The aim is to find the share of Br replaced by Cl that gives K2PdBr4 (P4/mmm) a volume per atom of 30.161 Å³, within 0.200 Å³. This is worked out with a series of calculations using PET-MAD-S 1.6 in UPET 0.3.1. The choice is limited to the settings that can actually be calculated, namely 0, 25, 75 and 100 %.

The first run, at 25 %, gives 32.666 Å³.

That is too high, and a single run does not show which way to go, so the next run is at 75 %. It gives 30.202 Å³. With this result inside the tolerance, the search is complete after two runs.